# Finding the thickness of a hydrogen-capped film with (001) faces that brings Ge (diamond) to a chosen minimum direct gap

This search asks which thickness of a hydrogen-capped film with (001) faces gives Ge (diamond) a minimum direct gap of 2.1 eV, to within 0.1 eV. Each step is a PBEsol calculation in GPAW 26.7.0. Each candidate setting must come from this list: 4.3, 10, 15.6 and 21.3 Å.

At 15.6 Å, the calculation returns 0.7 eV. The value falls short, but a single point gives no direction. A second run at 4.3 Å yields 2.1 eV. This one is within the tolerance, and the search finishes.